Goal: among 8 films with (110) faces that contain arsenic, one with an electron affinity of 4.52 eV, within 0.02 eV. Candidates run one by one with PBE in GPAW. The table gives the mean nearest-neighbour distance of each candidate, taken from earlier calculations.

| candidate | crystal structure | film | mean nearest-neighbour distance (Å) |
|---|---|---|---|
| MgSiAs2(110) | I-42d | 6.3 Å | 2.4070 |
| GaAs(110) | zinc blende | 22.4 Å | 2.4885 |
| Mg2As2O7(110) | C2/m | 15.5 Å | 1.7756 |
| InAs(110) | zinc blende | 8.7 Å | 2.6537 |
| Al3As2P(110) | – | 12 Å, P at the surface | 2.4139 |
| Na2LiGaAs2(110) | Cmce | 4.6 Å | 2.6200 |
| RuOsAs4(110) | P2/m | 5.3 Å | 2.4291 |
| AlBAs2(110) | C2/m | 3.5 Å | 2.0168 |

In earlier results for films with (110) faces that contain arsenic, the electron affinity is mostly smaller when the mean nearest-neighbour distance is larger. This is used to pick candidates.

Beginning with InAs(110), the result is 4.11 eV. The result is too low, so Al3As2P(110) follows, its mean nearest-neighbour distance smaller at 2.4139 Å. Result 4.37 eV. That is too low, so the next candidate has a smaller mean nearest-neighbour distance: MgSiAs2(110), with 2.4070 Å. It gives 4.66 eV. For the wanted crystal, the search rule and the results so far give a mean nearest-neighbour distance between 2.4070 Å and 2.4139 Å. All untried candidates lie outside this range, so the search ends without a match. MgSiAs2(110) came closest, at 4.66 eV.